Calculations with LDA in Quantum ESPRESSO are used to find the biaxial strain in the (001) plane at which the minimum direct gap of Cs2ZnS2 (Ibam) comes to 2.5 eV, allowing a deviation of 0.1 eV. It should be understood that results can be obtained solely at 0, +1.5, +3 and +4.5 %.

A first calculation at 0 % yields 2.9 eV.
The search began at a setting at the edge of the range, where the value proved too high. This leaves settings on a single side, of which +3 % comes next. Its result is 2.7 eV.
Although the change moved toward the target, it fell short, so the search proceeds further, to +4.5 %. The result there is 2.5 eV.
The result is thus close enough to the target, and the search is complete after three runs.